For Li6Hf2O7 (C2/c), we look for the strain along [100] under uniaxial stress that brings the volume per atom to 10.293 Å³, allowing a tolerance of 0.010 Å³. Each run is a calculation with SevenNet-0+D3(BJ) in SevenNet. The calculations are limited to a fixed set of settings, namely -2.4, -1.2, 0, +1.2 and +2.4 %, and no values in between are available.

We begin at 0 % and obtain 10.165 Å³. The value so far is too low. Since stretching a crystal usually gives it more volume, the next setting should lie on the side this indicates, and so we take +2.4 %, which gives 10.291 Å³. With this the target of 10.293 Å³ is reached within the tolerance, and the search ends after two runs.